Search over pressure for a chosen lattice parameter c of Pb2SeS (R-3m)

At which pressure does the lattice parameter c of Pb2SeS (R-3m) come to 20.559 Å, within 0.010 Å? Calculations with PBEsol in VASP answer this. The data set covers 0, 0.5, 1 and 2 GPa and no intermediate settings.

The search opens with a run at 0 GPa, which gives 20.790 Å.

The value so far is too high. Since pressure usually shortens the lattice parameters, the next run uses 1 GPa, which gives 20.669 Å.

A straight line through the last two runs reaches the target at about 1.91 GPa. The nearest available setting is 2 GPa, which gives 20.560 Å.

With the target of 20.559 Å met within the tolerance, the search ends.